For BaTiO3 (P4mm) we are looking for the biaxial strain in the (001) plane that gives a minimum direct gap of 3.951 eV, with a tolerance of 0.020 eV. The calculations use G0W0@PBE in ABINIT. The geometry of each crystal comes from an earlier relaxation with PBE. Keep in mind that runs are possible only at -0.75, 0, +0.75 and +1.5 %, and at no other setting.

Starting at 0 %, we get 3.902 eV.
The result is too low, and we need a second point to know which way to move. At +0.75 % we get 3.788 eV.
Since the last step went the wrong way, we try -0.75 % on the opposite side and get 4.021 eV.
The target lies between the results for -0.75 % and 0 %, which are neighbouring settings, but neither result is within the tolerance. The closest is 0 %, with 3.902 eV. A straight line between the two results reaches 3.951 eV at about -0.31 %.